### Searching crystals that contain niobium for a wanted degree of spin polarisation near the Fermi level

Question: which of these 9 crystals that contain niobium reaches a degree of spin polarisation near the Fermi level of 83.28 %, within 2.00 %? We answer it with LDA in SIESTA, one candidate per run. Structure relaxation was a separate step. It used another method, PBE.

The mean atomic mass of each candidate is already known. It is listed below.

\begin{tabular}{lrr}
\hline
candidate & structure & mean atomic mass (u) \\
\hline
Nb2CrN3 & Immm & 47 \\
NbRuO4 & Cmmm & 43 \\
Nb3CrN4 & R-3m & 48 \\
TiNb3Co4 & P4/mmm & 70 \\
NbVSe4 & Cmmm & 77 \\
NbVO4 & Cmmm & 35 \\
NbRuPb2O6 & P4/mmm & 70 \\
NbCrS2O2 & Cmmm & 40 \\
Ti2Nb2Co5Ni & P4/mmm & 63 \\
\hline
\end{tabular}

For crystals that contain niobium, earlier results show that a higher mean atomic mass mostly goes with a lower degree of spin polarisation near the Fermi level. We use this to pick the next candidate.

1. For Ti2Nb2Co5Ni, the first candidate, the degree of spin polarisation near the Fermi level is 3.16 %.
2. This is too low. So we pick a crystal with a lower mean atomic mass: NbVO4, with 35 u. It gives 83.65 %.

The search ends here, after two runs. This is the crystal we looked for.